We calculate the density of 13 crystals that contain selenium one after the other with LDA in CP2K 2026.2, until a value lies within 0.100 g/cm³ of 3.534 g/cm³.

The mean atomic mass of each candidate is already known and listed below.

```
candidate	mean atomic mass (u)
Mg4TeSe3 (P3m1)	58
Sn4TeSe3S4 (P3m1)	81
SnTeSe (P3m1)	108
Ga2TeSe (P3m1)	87
SnPb2SeS2 (I4/mmm)	113
Tl3SbSe3 (R3m)	139
MgCdSeS (R3m)	62
TeSe5 (C2)	87
NiSe (P4/nmm)	69
FeSe (NiAs type)	67
Ge3SnSe3S (Pmm2)	76
Mo2Te3Se (P2_1/m)	109
As4Te4SeS (P2/m)	92
```

Earlier results show a trend for crystals that contain selenium. Those whose mean atomic mass is higher mostly have a higher density, and this guides the selection.

For TeSe5, the first candidate, the density comes out at 5.872 g/cm³. That is too high, so a crystal with a lower mean atomic mass comes next: Mg4TeSe3, with a mean atomic mass of 58 u. It gives 3.473 g/cm³. This crystal fits the requirement within the tolerance, which completes the search after two runs.